The strain along [010] under uniaxial stress needed for a chosen transverse strain in MgZnO2 (Cm)

Target: a transverse strain of -1.029 % for MgZnO2 (Cm), with a tolerance of 0.090 %. We vary the strain along [010] under uniaxial stress and calculate each case with rigid-ion Morse in LAMMPS 22 Jul 2025. The settings we can actually compute are -2.4, -1.2, +1.2 and +2.4 %, and no others.

The first run, at -2.4 %, gives 0.887 %.

The value so far is too high. Since a crystal that is stretched in one direction usually shrinks across it, the next setting to try is -1.2 %, and it gives 0.455 %.

A straight line through the last two runs reaches the target at about +2.9 %. The nearest available setting is +2.4 %, and it gives -1.000 %.

This is close enough to -1.029 %, within the tolerance. The search ends after three runs.